Setting the pressure to get the target density for In8WSe6S (P3m1)

My goal was a density of 5.77 g/cm³ for In8WSe6S (P3m1), within 0.01 g/cm³, by adjusting the pressure. I did the calculations in the unnamed code at the rVV10 level. Any run I do has to be at one of 0, 0.5, 1 and 1.5 GPa, as no other settings are possible.

At 0 GPa, the first result was 5.68 g/cm³. The last result was too low, and since pressure raises the density, 0.5 GPa was the sensible next setting. That run gave 5.77 g/cm³. Close enough to the target, so I stopped here.